Here we look for the biaxial strain in the (010) plane at which the density of ZrTiCr2Fe2 (Amm2) equals 7.169 g/cm³, within 0.020 g/cm³, based on PBE calculations in the unnamed plane-wave code. Runs are available only at the following settings: -3, -2, -1 and 0 %.

The first calculation is done at 0 % and comes out at 7.125 g/cm³. At this point the value is too low. We know that stretching a crystal usually lowers its density. Following that, the next choice is -1 %, and the result is 7.200 g/cm³. Between -1 % and 0 % there is no available setting, and neither of them comes within the tolerance of the target. The target, 7.169 g/cm³, still lies between their two results. The closer of the pair is -1 %, at 7.200 g/cm³, and a straight-line estimate places the target at about -0.6 %.